Tuning the volume per atom of Ni2Pt2SiGe3 (Pm) through the biaxial strain in the (001) plane

In this example we search for a value of the biaxial strain in the (001) plane. At that value, the volume per atom of Ni2Pt2SiGe3 (Pm) should be 14.90 Å³, give or take 0.04 Å³. We use PBE in CP2K 2026.2 for every run. Keep in mind that only a few settings are available. They are -3, -1.5, 0, +1.5 and +3 %.

First we try +3 %. We obtain 15.51 Å³. The current value is too high. Here the physics helps, since stretching a crystal usually gives it more volume. The next setting is therefore +1.5 %. It gives 15.30 Å³. A straight line through the two latest points crosses the target at roughly -1.4 %. So we go to -1.5 %, the nearest setting. This gives 14.90 Å³. This is within the tolerance. So the search stops here.